### Searching crystals that contain sulfur for a specified band gap

This search looks for a crystal with a band gap of 1.647 eV, within 0.090 eV, among 16 crystals that contain sulfur. Each candidate is calculated separately with LDA as implemented in Elk. Geometries were taken from a prior relaxation with PBE.

The candidates and their known mean atomic mass are listed below.

\begin{tabular}{lr}
\hline
candidate & mean atomic mass (u) \\
\hline
GeSnSeS (P4/mmm) & 76 \\
MgS (rock salt) & 28 \\
Na2S (antifluorite) & 26 \\
GeSnS2 (Cm) & 64 \\
TaCu3S4 (P-43m) & 62 \\
Sn2SeS (P4/mmm) & 87 \\
MgCdS2 (P3m1) & 50 \\
Sn2SeS (Pmm2) & 87 \\
Zn3CdTe2S2 (P-4m2) & 78 \\
Cd2SeS (P3m1) & 84 \\
CdS (zinc blende) & 72 \\
NbCu3S4 (P-43m) & 51 \\
CdPbS2 (R-3m) & 96 \\
Y4P2S3 (P-43m) & 57 \\
TaBiS2 (R-3m) & 114 \\
CdCuS2 (P-4m2) & 60 \\
\hline
\end{tabular}

The selection relies on a trend seen in earlier results for crystals that contain sulfur: a higher mean atomic mass mostly accompanies a smaller band gap.

The first candidate is MgS, with a calculated band gap of 2.538 eV. The result is too high. The next candidate therefore has a higher mean atomic mass: NbCu3S4, at 51 u, which gives 1.610 eV. With this result the target of 1.647 eV is met within the tolerance, and the search among the crystals ends here.